Out of 12 crystals that contain titanium, one is sought whose mean nearest-neighbour distance equals 2.6067 Å within 0.0300 Å. The mean nearest-neighbour distance is computed candidate by candidate with PBE in VASP 6.6.1.

The mean atomic mass of each candidate needs no new calculation. It is given in the table below.

| candidate | mean atomic mass (u) |
|---|---|
| HfTi2GeO8 (Pmmm) | 39.6 |
| CaTiSnPbO6 (I-4) | 51.0 |
| TiCo2PtSi4 (Pm) | 59.1 |
| Ti4AlW2Sn (R-3m) | 88.1 |
| Ti3WC4 (Pm-3m) | 46.9 |
| TiVWGe6 (P2) | 79.8 |
| Ti3Cr3Al2C4 (P3m1) | 33.5 |
| CaLa2TiO6 (R-3) | 46.2 |
| TiZn (CsCl type) | 56.6 |
| ZrTi3N4 (R-3m) | 36.4 |
| Ti2PtWSi4 (Pm) | 73.4 |
| TiAl2Ni (P3m1) | 40.1 |

The choice among candidates rests on a trend seen earlier for crystals that contain titanium. There, a larger mean nearest-neighbour distance mostly accompanies a higher mean atomic mass. For the first candidate, HfTi2GeO8, the mean nearest-neighbour distance is 1.9603 Å. The target lies above this value. The next crystal should have a higher mean atomic mass, and TiVWGe6, at 79.8 u, is chosen. Its result is 2.6271 Å. It meets the target of 2.6067 Å within the tolerance. The search ends after two runs.